At which biaxial strain in the (001) plane does the density of Al2NiRh (P4/mmm) equal 7.243 g/cm³, within 0.006 g/cm³? PBEsol calculations in GPAW 26.7.0 are used to answer this. Runs are available at -3.6, -2.4, -1.2 and 0 % and at no intermediate or further settings.

The run at -2.4 % is the first and gives 7.214 g/cm³. The result so far is too low. Since stretching a crystal usually lowers its density, the next run used -3.6 %, which gave 7.245 g/cm³. The result is within the tolerance, which ends the search. In total, two runs were needed. The interpolated setting that gives exactly 7.243 g/cm³ is about -3.52 %.